Searching crystals of space group Cm for a chosen longitudinal speed of sound

We have 12 crystals of space group Cm and want one with a longitudinal speed of sound of 4.4 km/s, within 0.1 km/s. The longitudinal speed of sound is calculated for one candidate at a time, with SevenNet-l3i5 using SevenNet 0.13.0. Each candidate's volume per atom has been calculated before, and the values are summarised below.

```
candidate	volume per atom (Å³)
Si5Ge3Sn4	27.36
Hf5SN5O	13.15
MgZn2Cd2HgO6	14.76
LaTi2SbO6	12.97
SnSiO3	13.74
CoNiCu2	11.26
GdAlGa2O6	12.32
Mg2ZnCd3O6	14.51
Sc4AlGaN6	12.70
In2SiSnO7	13.84
MgZn3Cd2O6	13.82
Zn3Cd2Te3Se2	29.59
```

For crystals of space group Cm, a larger volume per atom has mostly gone together with a lower longitudinal speed of sound in earlier results. We use this to decide which candidate to try.

The search starts with MgZn2Cd2HgO6, which gives 4.6 km/s. Too high. Si5Ge3Sn4, with a larger volume per atom of 27.36 Å³, comes next. It yields 4.4 km/s. That is close enough to 4.4 km/s, and the search ends with this crystal.